### Search for the strain along [11-20] under uniaxial stress that gives LuAuGe (P6_3mc) a target volume per atom

At which strain along [11-20] under uniaxial stress does the volume per atom of LuAuGe (P6_3mc) come to 20.33 Å³, within 0.01 Å³? Calculations with PET-OMat-S, run in UPET, are used to answer this. No settings other than -0.75, 0, +0.75 and +1.5 % are available for runs.

First, -0.75 % is tried, giving 20.22 Å³. The value so far is too low. Since stretching a crystal usually gives it more volume, 0 % was run next. It gave 20.27 Å³.

A straight line through the two latest results meets the target at about +0.90 %. The setting +0.75 % is taken as nearest and gives 20.31 Å³. The last step went the right way, but not far enough. Further on, +1.5 % gives 20.36 Å³. No setting meets the target. The results for the neighbouring settings +0.75 % and +1.5 % bracket 20.33 Å³, yet both fall outside the tolerance. +0.75 % comes closest, at 20.31 Å³. A straight line between the two results reaches the target near +1.05 %.